# A survey of point defects in crystals that contain tungsten for a prescribed change in volume per atom

To find a crystal with a change in volume per atom of 2.82 %, within 0.20 %, among 11 point defects in crystals that contain tungsten, the candidates are calculated successively with rVV10 in the unnamed plane-wave code. The distance to the site's neighbours of each candidate is known from earlier calculations and is listed below.

\begin{tabular}{lrrr}
\hline
candidate & crystal structure & defect & mean distance to neighbours (Å) \\
\hline
V3WTe4S4 & P3m1 & 6.25\% I & 2.706 \\
WMo3S8 & P-6m2 & Bi-doped, cell of 36 atoms & 2.948 \\
Ta2W2Te3Se2S3 & P3m1 & 25\% Bi & 3.142 \\
WMo3Te4Se4 & P3m1 & S-doped, cell of 36 atoms & 2.440 \\
W3MoTe8 & P-6m2 & 4.17\% As & 2.565 \\
WMo3O12 & Pm & 4.17\% N & 1.821 \\
Zr2TiWTe8 & P-1 & Ta-doped, cell of 36 atoms & 2.875 \\
W2N3 & P6\_3/mmc & Cr-doped, cell of 40 atoms & 2.097 \\
WMoTe2S2 & Cm & Sb-doped, cell of 36 atoms & 2.847 \\
WMoTe2Se2 & P3m1 & 16.7\% Sb & 2.836 \\
WMoO6 & Pm & V-doped, cell of 32 atoms & 1.861 \\
\hline
\end{tabular}

Earlier results for point defects in crystals that contain tungsten show that those with a larger distance to the site's neighbours mostly have a larger change in volume per atom, and this guides the choice of candidates.

The search begins with V-doped WMoO6, whose change in volume per atom is calculated to be -0.61 %. Since the value falls short of the target, the next candidate should have a larger distance to the site's neighbours. The choice falls on V3WTe4S4 with 6.25% I (2.706 Å), which gives 0.24 %. The result lies below the target. A candidate with a larger distance to the site's neighbours is therefore selected, namely Ta2W2Te3Se2S3 with 25% Bi, at 3.142 Å, and its calculation yields 2.94 %. This identifies the crystal sought, and the search concludes after three runs.